Picking one of the crystals of two elements by its minimum direct gap

Here we search 11 crystals of two elements for a minimum direct gap of 3.18 eV. The tolerance is 0.10 eV. We calculate one candidate after the other with PBE0 in VASP. The structures used here come from an earlier relaxation with PBE+D3(BJ).

We do not need to calculate the mean atomic mass. It is known for all candidates:

| candidate | structure | mean atomic mass (u) |
|---|---|---|
| SnCl4 | P2/c | 52 |
| ZnO | P6_3/mmc | 41 |
| MoSe2 | P6_3/mmc | 85 |
| SnS2 | CdI2 type | 61 |
| Sb2S3 | R-3m | 68 |
| HgF2 | rutile | 80 |
| InTe | P-6m2 | 121 |
| MoS2 | R3m | 53 |
| V2O5 | P-1 | 26 |
| Bi2S3 | R-3m | 103 |
| SiS2 | Ibam | 31 |

Earlier results for crystals of two elements link the two properties the opposite way: a higher mean atomic mass mostly comes with a smaller minimum direct gap. This holds for crystals of two elements, and we use it to guide the choice. First up is HgF2, with a minimum direct gap of 3.82 eV. This is too high, so we go to a crystal with a higher mean atomic mass. That is Bi2S3, with 103 u. Its result is 1.72 eV. Draw a straight line through the last two results. It reaches the target near a mean atomic mass of 87 u. The closest remaining candidate is MoSe2 (85 u), and it gives 2.64 eV. So far the results point to a window. The wanted crystal should have its mean atomic mass between 80 u and 85 u. That follows from the data and from the rule we searched by. But no untried candidate sits in that window, so the search closes empty. Closest so far: MoSe2, with 2.64 eV.